In this part we want to find the biaxial strain in the (001) plane at which the maximum zone-centre phonon frequency without LO shift of WO3 (P4/nmm) reaches 1046 cm⁻¹, within 6 cm⁻¹. To answer this we ran calculations with PBE in GPAW. Only the settings -1.2, 0, +1.2 and +2.4 % were possible for the runs.

The first run, at 0 %, gives 1007 cm⁻¹.

The value is below the target, but from a single run we do not know in which direction to move. A second run at +1.2 % gives 965 cm⁻¹.

A linear estimate based on the last two runs gives about -1.1 %. We ran -1.2 %, as close to that as possible, and obtained 1045 cm⁻¹.

This is close enough to 1046 cm⁻¹, and we are done after three runs.

For reference, the following table collects every run described above in the order they were done.

```json
[
  {"strain (%)": 0, "max. phonon at Γ, no LO shift (cm⁻¹)": 1007},
  {"strain (%)": 1.2, "max. phonon at Γ, no LO shift (cm⁻¹)": 965},
  {"strain (%)": -1.2, "max. phonon at Γ, no LO shift (cm⁻¹)": 1045}
]
```